The target is an ionisation energy of 5.19 eV, within 0.10 eV. There are 14 films that contain magnesium to choose from. Each is calculated in turn with PBEsol in GPAW 26.7.0. The table below shows the band gap for each candidate. The values come from earlier calculations.

| candidate | crystal structure | film | band gap (eV) |
|---|---|---|---|
| MgPbO2(100) | P4/nmm | 8.0 Å | 1.778 |
| Mg3Te2S(11-20) | P-3m1 | 10.0 Å | 0.509 |
| MgCd2AsP(11-20) | P3m1 | 4.2 Å | 0.948 |
| Mg5Zn5Te6Se4(110) | – | 11 Å, Se at the surface | 1.711 |
| MgSiP2(110) | I-42d | 16.2 Å | 1.129 |
| Mg3ZnO4(010) | C2/m | 7.5 Å | 1.375 |
| CaMgSi(010) | Pnma | 8.8 Å | 0.296 |
| Mg3Zn2O5(001) | Immm | 22.5 Å | 1.388 |
| MgCdSe2(110) | I-42d | 6.4 Å | 2.057 |
| CaLi4MgSi2(11-20) | R3m | 6.7 Å | 0.201 |
| Mg2SiGeO6(100) | – | 10 Å, Ge at the surface | 2.697 |
| MgTe(10-10) | wurtzite | 7.9 Å | 2.493 |
| MgZn2CdO4(11-20) | P3m1 | 8.3 Å | 1.298 |
| MgZnCdO3(11-20) | P3m1 | 6.2 Å | 1.008 |

Earlier results for films that contain magnesium show a trend. Those with a larger band gap mostly have a higher ionisation energy. We use this to guide the choice. For MgCd2AsP(11-20), the first candidate, the calculated ionisation energy is 4.94 eV. This is under the target. Next is MgSiP2(110), with a larger band gap of 1.129 eV. The result is 5.47 eV. Joining the last two results by a straight line points to a band gap near 1.033 eV. MgZnCdO3(11-20) is nearest among those left, with 1.008 eV, and gives 5.25 eV. This is the crystal we were looking for. No more candidates are needed.